### A search among films that contain cadmium for a chosen band gap

To find a crystal among 8 films that contain cadmium with a band gap of 2.208 eV, within 0.090 eV, the candidates were calculated one by one with PBE, using VASP 6.6.1. The table below lists the mean nearest-neighbour distance of the candidates, as obtained in earlier calculations.

```json
[
  {"candidate": "SrCd2P2(0001)", "crystal structure": "–", "film": "15 Å, Cd at the surface", "mean nearest-neighbour distance (Å)": 2.7275},
  {"candidate": "Mg3Cd(0001)", "crystal structure": "P6_3/mmc", "film": "10.1 Å", "mean nearest-neighbour distance (Å)": 3.1444},
  {"candidate": "ZnCdO2(11-20)", "crystal structure": "P3m1", "film": "3.4 Å", "mean nearest-neighbour distance (Å)": 1.9458},
  {"candidate": "Ba3Cd2Sb4(010)", "crystal structure": "C2/m", "film": "9.9 Å", "mean nearest-neighbour distance (Å)": 3.0329},
  {"candidate": "CdSb2(100)", "crystal structure": "Pna2_1", "film": "5.7 Å", "mean nearest-neighbour distance (Å)": 2.8201},
  {"candidate": "Y2ZrCdO6(001)", "crystal structure": "P2_1/c", "film": "8.6 Å", "mean nearest-neighbour distance (Å)": 2.1102},
  {"candidate": "Cd2Si2As3P(11-20)", "crystal structure": "–", "film": "8 Å, P at the surface", "mean nearest-neighbour distance (Å)": 2.3755},
  {"candidate": "Cd2TeSe(11-20)", "crystal structure": "P3m1", "film": "4.5 Å", "mean nearest-neighbour distance (Å)": 2.6553}
]
```

Earlier results for films that contain cadmium showed that those with a larger mean nearest-neighbour distance mostly had a smaller band gap, and this guided the choice of candidates.

First, Mg3Cd(0001) was calculated, with a result of 0.000 eV.

The value fell short of the target, and Y2ZrCdO6(001), whose mean nearest-neighbour distance of 2.1102 Å was smaller, was calculated next. It gave 2.181 eV.

This was the crystal that had been sought, and the search ended there.